The task is to find which of 14 crystals that contain sulfur has a band gap of 2.240 eV, to within 0.100 eV. The band gap is calculated for one candidate at a time with optB88-vdW in CP2K 2026.2. Relaxed structures from PBEsol served as the starting point for these calculations. Known values of mean atomic mass for the candidates are as follows.

```
candidate          structure  mean atomic mass (u)
MgAg2SiS4              I-42m                  49.5
Li6HS2Br                  C2                  18.7
TiSO5                   Pnma                  22.8
ZrZnCu2S4              I-42m                  51.5
Na2S            antifluorite                  26.0
MgAg2SiS4                I-4                  49.5
Mg3Cd5SeS7              P3m1                  58.6
Na4SeS                P4/mmm                  33.8
Li4TiS4                I-42m                  22.7
CuS2                    Pnnm                  42.6
Cd10Se9S                  Cm                  93.3
TiAu4S4                I-42m                 107.1
BaHfS3      cubic perovskite                  82.4
TaCuS3                  Pnma                  68.1
```

Earlier results for crystals that contain sulfur show that those with a higher mean atomic mass mostly have a smaller band gap. This guides the choice of candidates.

Starting with CuS2, the band gap comes out at 0.000 eV. Next comes Li6HS2Br, chosen for its lower mean atomic mass of 18.7 u because the last result was too low, and it yields 3.431 eV. The straight line through the two latest results meets the target at a mean atomic mass of about 27.0 u. Among the remaining crystals Na2S, with 26.0 u, is closest, and its result is 2.545 eV. The last two results, joined by a straight line, point to a mean atomic mass of about 28.5 u. Na4SeS, with 33.8 u, is the closest remaining candidate and gives 2.248 eV. The search is complete after four runs: Na4SeS, with a value of 2.248 eV.